# Search over strain along [001] under uniaxial stress for a wanted mean nearest-neighbour distance of C (diamond)

The mean nearest-neighbour distance of C (diamond) is to reach 1.535 Å within 0.001 Å. The strain along [001] under uniaxial stress needed is found by calculations with PBE in Quantum ESPRESSO. Runs are possible only at -3, -2, -1 and 0 %.

At 0 %: 1.546 Å. Current value: too high. Because stretching a crystal usually moves its atoms apart, the search moves to −1 % and obtains 1.542 Å. The last two runs, joined by a straight line, put the target near −2.8 %. At −3 %, the closest setting available: 1.535 Å. The search is complete after three runs, as this result lies within tolerance.